The target is a volume per atom of 33.1 Å³ for InAlSb2 (Pmn2_1), within 0.1 Å³. I varied the biaxial strain in the (100) plane and calculated each setting with SevenNet-l3i5 in SevenNet. At the moment the only settings I can compute are -1.5, -0.75, 0, +0.75 and +1.5 %.

The first run, at +0.75 %, gives 33.4 Å³. Right now the value is too high. Since stretching a crystal usually gives it more volume, I moved to −0.75 %. The value there is 32.8 Å³. From the last two runs, a linear estimate gives about 0.00 %. The closest available choice is 0 %. The result there is 33.1 Å³. That result meets the target within the tolerance. No further runs are needed.